# Target mean nearest-neighbour distance in crystals of space group Pm

Target: a mean nearest-neighbour distance of 2.478 Å, within 0.030 Å. Candidates: 13 crystals of space group Pm. Method: PET-MAD-S 1.6 in UPET 0.3.1, one candidate at a time. Each candidate's mean atomic mass is already known. It is listed below.

| candidate | mean atomic mass (u) |
|---|---|
| Zr3HfSi2Ge2 | 81.7 |
| Cu2SeC2SN2 | 36.3 |
| Si5Ge4SnC2 | 47.8 |
| Y2Tl2S3O | 87.3 |
| CuAg5Sn2 | 105.0 |
| Al5InSbAs5 | 62.2 |
| GaIn5Sb3As2P | 99.2 |
| Sc2TaVAl2As2 | 65.7 |
| Ga6Sb3AsP2 | 76.7 |
| SiGe5N8 | 35.9 |
| AlIn2Sb2As | 95.8 |
| ZrNbRu2Si2 | 73.7 |
| MgZn2CdS4 | 49.5 |

In earlier results for crystals of space group Pm, the mean atomic mass and the mean nearest-neighbour distance mostly rise together. A higher mean atomic mass points to a larger mean nearest-neighbour distance. This guides the search.

First candidate: Sc2TaVAl2As2. Result: 2.591 Å.

The result is above the target. Next is MgZn2CdS4, whose mean atomic mass is lower, at 49.5 u. It gives 2.371 Å.

The last two results give a linear estimate: a mean atomic mass of about 57.4 u. Of the candidates left, Al5InSbAs5 is closest, at 62.2 u. It gives 2.495 Å.

This is the crystal the search looked for.